This entry searches 15 crystals that contain silver for one whose maximum lasting d-shell moment is 1.0 μB to within 0.2 μB. Candidates are calculated one after another with PBEsol+DMFT, using w2dynamics. Before these calculations, each structure was relaxed with r2SCAN. DMFT describes the paramagnet at 600 K. Values of the maximum instantaneous d-shell moment from earlier calculations are available for all candidates and are shown below.

| candidate | structure | max. instantaneous moment of a d shell (μB) |
|---|---|---|
| TlFeAg2S4 | I-4 | 3.4 |
| MnCuAgSnSe4 | I-4 | 4.6 |
| Ni4AgSn2Sb | I4/mmm | 0.9 |
| Ti3Ag5 | Amm2 | 1.9 |
| Ti3Ag | P6_3/mmc | 1.7 |
| KMnAgCl6 | P312 | 3.4 |
| Al2NiAg | Heusler | 0.9 |
| AgPtMo2 | Pmm2 | 1.8 |
| NbAl5AgW2 | Fmm2 | 1.7 |
| AlCo2AgTe4 | I-42m | 1.7 |
| AgPd2Sn | P4/mmm | 0.6 |
| MnAg2Sn | Heusler | 3.9 |
| AgAuPdSn2 | P3m1 | 0.7 |
| CoNi3Ag4 | R3m | 1.9 |
| Al4Ni3Ag | Cmmm | 0.9 |

The choice is guided by earlier results for crystals that contain silver, in which the maximum instantaneous d-shell moment and the maximum lasting d-shell moment mostly rise together.

First to be calculated is AgAuPdSn2, which comes out at 0.0 μB. Since the result lies below the target, the next candidate should have a larger maximum instantaneous d-shell moment. The crystal NbAl5AgW2, with 1.7 μB, gives 0.1 μB. That is too low, so a crystal with a larger maximum instantaneous d-shell moment is chosen next: Ti3Ag5, whose maximum instantaneous d-shell moment is 1.9 μB. It gives 1.1 μB. With this the result falls inside the tolerance, which identifies the crystal that was looked for.